The runs below search 16 crystals that contain tellurium for one with a band gap of 0.81 eV, within 0.06 eV. Candidates are taken in turn, and each is calculated with mBJ in VASP 6.6.1. The geometries come from an earlier relaxation with r2SCAN and were kept as they were for the present calculations.

For every candidate, the mean atomic mass is known in advance and is listed in the following table.

| candidate | structure | mean atomic mass (u) |
|---|---|---|
| Pb2TeS | P4/nmm | 144 |
| MgAg2SnTe3S | Cc | 97 |
| Ge6Sn2TeSe7 | Pm | 85 |
| Cd2Hg6Te6SeS | Pm | 144 |
| GaBiTeS2 | Imm2 | 94 |
| Al2TeSe4 | I4/m | 71 |
| Cd10Te8SeS | Pm | 113 |
| Zn2CdHg2Te5 | Imm2 | 128 |
| Mg4TeSe3 | P3m1 | 58 |
| MgHgTeSe | R3m | 108 |
| CdTe | wurtzite | 120 |
| Cd2Pb3Te5 | C2/m | 148 |
| Zn6TeSe3S2 | P2 | 68 |
| Ge2Sb2Te5 | Cm | 114 |
| In2CuAgTe2Se2 | C2 | 102 |
| ZnAlInTe2S2 | C2 | 75 |

Earlier results for crystals that contain tellurium show that those with a higher mean atomic mass mostly have a smaller band gap, and this guided the choice of candidates.

The search starts with ZnAlInTe2S2, whose band gap comes out at 1.80 eV. Being above the target, this calls for a higher mean atomic mass. The next candidate is therefore Cd10Te8SeS, whose mean atomic mass of 113 u leads to 1.45 eV. The result is too high. A crystal with a higher mean atomic mass is chosen next, namely Pb2TeS, with 144 u, and the calculation gives 0.81 eV. This crystal is the one that was looked for, and the search stopped here.